Calculations with PET-OMat-S in UPET serve to locate the biaxial strain in the (110) plane at which MnFeNi6 (P4/mmm) reaches a volume per atom of 11.034 Å³, within 0.020 Å³. Only the settings -2.25, -1.5, -0.75 and 0 % were available for the runs.

The search begins at -1.5 %, with a result of 10.911 Å³. With the value too low, the choice of the next setting follows from the fact that stretching a crystal usually gives it more volume. It is 0 %, with a result of 11.143 Å³. Linear estimation from the last two runs gives about -0.70 %. At -0.75 %, the closest setting available, the result is 11.028 Å³. That result lies close enough to 11.034 Å³, so no further run is needed.